# A target elastic constant C44 among crystals that contain potassium

The target is an elastic constant C44 of 24.2 GPa, with a tolerance of 0.7 GPa. We compute candidates from 16 crystals that contain potassium one after the other, using PET-MAD-S 1.6 in UPET.

Earlier calculations give the volume per atom for every candidate, as the following table shows.

| candidate | structure | volume per atom (Å³) |
|---|---|---|
| K4ZnAs2 | R-3m | 36.22 |
| KSnPBr2 | P-6m2 | 31.77 |
| KTiPBr2 | P-6m2 | 28.32 |
| KAlF4 | I-4m2 | 15.27 |
| KCaI3 | P4/mbm | 43.61 |
| K2TaVO6 | P4/mmm | 11.89 |
| K2ClF | P4/mmm | 26.08 |
| K3Na2Br5 | I4/mmm | 32.37 |
| K6SeC | P-6m2 | 34.15 |
| KTlCl2 | P-3m1 | 32.28 |
| K2ZnSiSe4 | I-4 | 27.93 |
| KLi2BN2 | I4/mmm | 11.64 |
| K2ZnCdSb2 | P-6m2 | 32.78 |
| K4SnS4 | P-43m | 30.40 |
| KIn2TlC2 | P-6m2 | 21.81 |
| K2CaIN | P4/mmm | 30.24 |

Among crystals that contain potassium, a larger volume per atom has mostly gone together with a lower elastic constant C44 in earlier results, and the search makes use of this.

Candidate one is K2ZnCdSb2, which yields 12.9 GPa.

This is too low, so we take a crystal with a smaller volume per atom next: KTiPBr2, whose volume per atom is 28.32 Å³. It gives 23.8 GPa.

This crystal is the one the search looks for, and the search ends after two runs.